The task is to pick, from 12 crystals of space group Pm that contain nitrogen, a crystal with a band gap of 1.151 eV within 0.100 eV. We calculate the band gap with PBE in SIESTA, one candidate at a time. Before these calculations, all structures were relaxed with PBEsol.

The candidates and their known mean atomic mass are these:

| candidate | mean atomic mass (u) |
|---|---|
| ZrSi5N8 | 24.55 |
| HfSi3Ge2N8 | 37.15 |
| YScAl4N6 | 27.15 |
| HfSi5N8 | 30.78 |
| Si3GeSn2N8 | 36.17 |
| Zr4Nb2CN5 | 52.73 |
| Sc6Al3InN10 | 30.28 |
| Sc6AlIn3N10 | 39.06 |
| TiSiGeN4 | 29.23 |
| Y3Sc2InN6 | 46.29 |
| Al2GaSbN4 | 37.68 |
| TiSi5N8 | 21.45 |

The choice is guided by a trend seen in earlier results for crystals of space group Pm that contain nitrogen: a higher mean atomic mass mostly comes with a smaller band gap. Starting with YScAl4N6, we obtain 1.273 eV. The result is too high. Following the rule of thumb, we pick TiSiGeN4, which has a higher mean atomic mass of 29.23 u, and obtain 1.865 eV. The result for TiSiGeN4 moved away from the target, against the rule of thumb, so the mean atomic mass is evidently not all that matters. Since the result is too high, we move to Si3GeSn2N8, whose mean atomic mass of 36.17 u is higher. Its result is 2.113 eV. Against expectation, Si3GeSn2N8 moved away from the target, a reminder that the mean atomic mass is only a rough guide. Being above the target, this points to a higher mean atomic mass, so we try Y3Sc2InN6 at 46.29 u. It yields 0.550 eV. Joining the two most recent results by a straight line, the target should lie at a mean atomic mass of roughly 42.40 u. We therefore try Sc6AlIn3N10 (39.06 u) and obtain 1.139 eV. This crystal is the one we were looking for, found after five runs.